This section finds the pressure that gives Ti (bcc) a lattice parameter a of 3.211 Å, within 0.008 Å. All runs used r2SCAN as implemented in VASP 6.6.1. Only 0, 5, 10 and 20 GPa are available as settings for the runs.

The run at 0 GPa gives 3.252 Å. It is known that pressure usually shortens the lattice parameters. The result so far was too high, so the next setting was 5 GPa. This gave 3.207 Å. The result is close enough to 3.211 Å, so no further runs were needed.